## The effective electron mass across crystals of three elements and the search for a match

We searched 10 crystals of three elements for an effective electron mass of 0.64 mₑ (within 0.02 mₑ). The effective electron mass of each candidate was computed in turn with optB88-vdW in SIESTA.

Each candidate's band gap is already available from earlier calculations, and we list these values here.

```
candidate  structure  band gap (eV)
Al3Sb2As       I-4m2          0.965
Mg2ZnO3        P-3m1          3.052
RbScO2          R-3m          3.319
CaZnO2      I4_1/amd          2.482
GeC3O8            C2          3.573
MgSiO3          C2/c          4.576
Mg2Zn3O5        Imm2          1.600
ZnBeS2          P3m1          3.218
LiScS2          R-3m          1.485
Sr2RuH6        Fm-3m          2.234
```

For crystals of three elements, earlier results indicate that the effective electron mass is mostly larger where the band gap is larger. We rely on this when choosing candidates.

Calculating Mg2Zn3O5 first, we find an effective electron mass of 0.25 mₑ. The result falls short of the target, which points to a larger band gap. We therefore take RbScO2 (3.319 eV) and obtain 0.64 mₑ. This is within the tolerance of the target value, so this crystal is the one we were looking for, found after two runs.